For HfO2 (P4_2/nmc), the pressure giving a minimum optical phonon frequency of 87 cm⁻¹ within 2 cm⁻¹ is sought through r2SCAN calculations in VASP 6.6.1. Within this study, simulations are restricted to 0, 2.5, 5 and 7.5 GPa.

We start at 7.5 GPa and obtain 115 cm⁻¹. Here the first setting, taken from one end of the range, gave too high a result. Consequently, the search moves to 5 GPa, which gives 102 cm⁻¹. Linear estimation from the last two points suggests about 2.1 GPa, so 2.5 GPa is run next, yielding 86 cm⁻¹. The result agrees with the target of 87 cm⁻¹ within the tolerance, and the search is complete.